## How the density of states near the Fermi level of Rh3Ru7 (P3m1) depends on biaxial strain in the (10-10) plane

I ran PBEsol in VASP 6.6.1 to find the biaxial strain in the (10-10) plane at which Rh3Ru7 (P3m1) reaches a density of states near the Fermi level of 0.953 states/eV per atom. The tolerance was 0.004 states/eV per atom. The runs are limited to 0, +1, +2 and +3 %.

The first run, at +1 %, gives 0.977 states/eV per atom. That is too high. One run doesn't show which way to go, so I made a second one at +3 %. It gives 1.034 states/eV per atom.

Drawing a straight line through the last two points puts the target near +0.2 %. The nearest setting I can use is 0 %. It gives 0.953 states/eV per atom. So the answer is 0 %, where the result is 0.953 states/eV per atom. The search took three runs.